**Locating the strain along [001] under uniaxial stress at which ZnSnP2 (I-42d) reaches a target volume per atom**

ZnSnP2 (I-42d): the strain along [001] under uniaxial stress is sought at which the volume per atom equals 23.31 Å³ within 0.02 Å³. Runs use SevenNet-0 in SevenNet. The available settings are limited to -3, -1.5, 0, +1.5 and +3 %.

Run 1 at −1.5 % yields 23.20 Å³.

The result so far is too low, and stretching a crystal usually gives it more volume. This points to 0 %, which gives 23.30 Å³. This is within tolerance. The search ends.